## Searching crystals that contain silicon for a wanted elastic constant C12

Target: an elastic constant C12 of 35.65 GPa, within 4.00 GPa, among 8 crystals that contain silicon. Each candidate is calculated separately with PET-OMat-S in UPET.

From earlier calculations, the formation energy of each candidate is already known:

| candidate | structure | formation energy (eV/atom) |
|---|---|---|
| TiNi6Si4 | P-6m2 | -0.60 |
| ScZnSi | P-6m2 | -0.51 |
| Si5Ge7 | P3m1 | 0.02 |
| Si3Ge5Sn2 | R3m | 0.08 |
| CoW2Si3Ge3 | I4mm | -0.03 |
| MnAlCoSi | F-43m | -0.45 |
| TiCo6Si3Sn3 | P3m1 | -0.23 |
| BaEuSi4 | P-3m1 | -0.42 |

Past results on crystals that contain silicon point one way. A higher formation energy usually comes with a lower elastic constant C12, and that helps decide what to try.

First candidate: TiCo6Si3Sn3. Its elastic constant C12 comes out at 95.30 GPa. Too high. Going to a higher formation energy, I picked Si3Ge5Sn2 (0.08 eV/atom), which gives 30.89 GPa. A straight line through the last two results puts the target at a formation energy of about 0.06 eV/atom. Among the remaining candidates, Si5Ge7 comes nearest, at 0.02 eV/atom. It gives 35.71 GPa. That matches the target of 35.65 GPa, and the search is done after three runs.